# The lattice parameter b of Cu4I3Cl (Cm) as a function of the pressure

We seek the pressure at which Cu4I3Cl (Cm) attains a lattice parameter b of 4.084 Å, within 0.002 Å, using PBEsol calculations in VASP 6.6.1. Calculations are, however, available only at 0, 0.5, 1 and 2 GPa, so the answer must be drawn from these settings alone.

At 0.5 GPa, the calculation yields 4.097 Å.

Because pressure usually shortens the lattice parameters, a value that is too high indicates which side of the range to explore. The next run, at 1 GPa, yields 4.084 Å.

This agrees with the target of 4.084 Å to within the tolerance, and the search ends after two runs.